# B2PN (Amm2): strain along [100] under uniaxial stress required for a given band gap

Calculations with GFN1-xTB in tblite 0.8.0 were used to find at which strain along [100] under uniaxial stress the band gap of B2PN (Amm2) came to 0.264 eV, within 0.040 eV. The runs were restricted to the following settings: -4.5, -3, -1.5 and 0 %.

At 0 %, the starting point, the result was 1.077 eV.

At the outermost setting, the first run had returned a value above the target. The search continued on the one remaining side with -1.5 %, which gave 0.834 eV.

From the last two runs, a linear estimate placed the target at roughly -5.0 %. The nearest setting available was -4.5 %, which gave 0.261 eV.

The target of 0.264 eV was thereby met within the tolerance, and the search ended after three runs.